Using the unnamed code with PBEsol, we search for the share of As replaced by Bi giving InAs (zinc blende) a bulk modulus of 49.62 GPa, within 1.00 GPa. We can run at 0, 25, 50, 75 and 100 % only.

The first run, at 50 %, gives 43.82 GPa. Too low so far. To find the right direction, a second run at 0 % is made, giving 55.74 GPa. Linearly, the last two runs point to about 26 %. Running at 25 %, the nearest available, yields 49.09 GPa. The target of 49.62 GPa is thus met within the tolerance after three runs.